Here the question is which of 12 crystals that contain mercury gives an elastic constant C44 of 25 GPa. A deviation of 1 GPa is allowed. The elastic constant C44 is calculated candidate by candidate, using Stillinger-Weber in LAMMPS. Earlier calculations give the mean nearest-neighbour distance of each candidate. The table lists them.

| candidate | structure | mean nearest-neighbour distance (Å) |
|---|---|---|
| CdHg5Te3S3 | P3m1 | 2.61 |
| Hg4Te2SeS | R3m | 2.65 |
| Hg7Se2S5 | I-4m2 | 2.55 |
| HgTe | wurtzite | 2.80 |
| ZnCd2HgS4 | P-4m2 | 2.46 |
| Zn2CdHg3Se6 | P3m1 | 2.53 |
| Zn2Hg2Te2SeS | P3m1 | 2.51 |
| Hg2SeS | P3m1 | 2.56 |
| Hg8Te4SeS3 | P3m1 | 2.62 |
| Zn3Hg3TeSe2S3 | P31m | 2.45 |
| Zn3Hg2Se3S2 | R3m | 2.46 |
| Cd2Hg2Te3Se | R3m | 2.73 |

Earlier results for crystals that contain mercury show a trend. Those with a larger mean nearest-neighbour distance mostly have a lower elastic constant C44. This guides the choice. Zn2Hg2Te2SeS is calculated first. The result is 21 GPa. Too low. The next candidate needs a smaller mean nearest-neighbour distance. That is Zn3Hg3TeSe2S3, at 2.45 Å. Its result is 24 GPa. This crystal meets the target of 25 GPa. The search is complete.